Finding the thickness of a film with (100) faces that gives Sc3In2N5 (C2/m) the wanted mean nearest-neighbour distance

My target is a mean nearest-neighbour distance of 2.1401 Å for Sc3In2N5 (C2/m), with a tolerance of 0.0040 Å. I vary the thickness of a film with (100) faces and calculate each setting with PET-OMat-S in UPET 0.3.1. For this question I am limited to the settings 4.7, 9.3, 14 and 18.7 Å, and I cannot place runs between them.

At 9.3 Å I get 2.1830 Å. That is too high, but from one run I cannot yet say which way the setting should change. A second run at 14 Å gives 2.2061 Å.

The last step went the wrong way. The next run, at 4.7 Å on the opposite side, gives 2.1376 Å. That is close enough to the target of 2.1401 Å, and the search ends here.